Finding the pressure at which V (bcc) reaches a target Drude plasma energy

The aim of this numerical experiment is to find the pressure at which the Drude plasma energy of V (bcc) reaches 8.76 eV, within 0.03 eV, using PBEsol calculations in the unnamed code. Within the present set of calculations, the setting can take only the values 0, 4, 8, 12 and 16 GPa, and values in between are not accessible.

The first run, at 12 GPa, gives 8.94 eV. The result lies above the target. One run alone does not reveal the direction in which to move, so we try 4 GPa next and obtain 8.61 eV.

A linear estimate based on the two latest runs puts the target near 7.6 GPa. Running at 8 GPa, the nearest available setting, we obtain 8.78 eV. The target of 8.76 eV is thus met within the tolerance, which concludes the search.